Screening crystals of four elements by Young's modulus

Among 11 crystals of four elements, we want one whose Young's modulus is 136.8 GPa, within 8.0 GPa. The Young's modulus comes from SevenNet-l3i5+D3(BJ) calculations in SevenNet 0.13.0, one crystal at a time. We already know the volume per atom of every candidate from earlier calculations:

| candidate | structure | volume per atom (Å³) |
|---|---|---|
| Ca2HfSnO6 | P2_1/c | 12.650 |
| LaAgTeO | P3m1 | 25.376 |
| ScAlCu2O4 | P2/m | 11.312 |
| YTaBr4Cl4 | P2 | 30.837 |
| Mg4ZnCdTe6 | Cm | 32.563 |
| Mg4ZnCdO6 | Pm | 10.130 |
| Y2SiGeO7 | Cm | 13.737 |
| SnSb2Te2Se2 | R3m | 28.664 |
| RbLiBrCl | R3m | 26.447 |
| ZrHfSe3S | Pm | 23.975 |
| ScAlGa2S6 | R3 | 18.389 |

Among crystals of four elements, the Young's modulus is mostly lower where the volume per atom is larger. This is known from earlier results. We choose candidates with it in mind.

We start with Ca2HfSnO6. Its Young's modulus comes out as 216.4 GPa. The result is too high. Next comes a crystal with a larger volume per atom. We take ZrHfSe3S (23.975 Å³) and get 53.6 GPa. A straight line through the last two results reaches the target at a volume per atom of about 18.187 Å³. The nearest remaining candidate is ScAlGa2S6, with 18.389 Å³. We get 76.2 GPa. The result is too low. Next comes a crystal with a smaller volume per atom. We take Y2SiGeO7 (13.737 Å³) and get 131.9 GPa. This matches the target of 136.8 GPa. The search ends here.